# Selecting a crystal by band gap from crystals that contain zinc

The question here is which of 10 crystals that contain zinc has a band gap of 0.440 eV, within 0.100 eV. I calculated the band gap for one candidate at a time with TPSS in VASP. Before these calculations, I relaxed the crystal structures with r2SCAN.

Below, each candidate is listed with its mean atomic mass, which is already known.

```
candidate   structure  mean atomic mass (u)
MgZnCd2Te4         Cm                 103.1
BaZnGeSb2       P-6m2                 103.8
MgZnO2             Cm                  30.4
ZnGa2SiN4       I-42m                  36.1
MgZn2Se3         Imm2                  65.3
MgZnO2           P4mm                  30.4
Hf4ZnPt          C2/m                 162.4
K2Zn6O7      P4_2/mnm                  38.8
ZnIn2Se4       spinel                  87.3
ZnF2           rutile                  34.5
```

For crystals that contain zinc, earlier results indicate that the band gap is mostly smaller where the mean atomic mass is higher. I chose the candidates accordingly.

I began with BaZnGeSb2, which gave 0.000 eV. As the result was below the target, the next candidate needed a lower mean atomic mass. ZnIn2Se4, with 87.3 u, gave 0.385 eV. With this result inside the tolerance, this crystal is the one sought, found after two runs.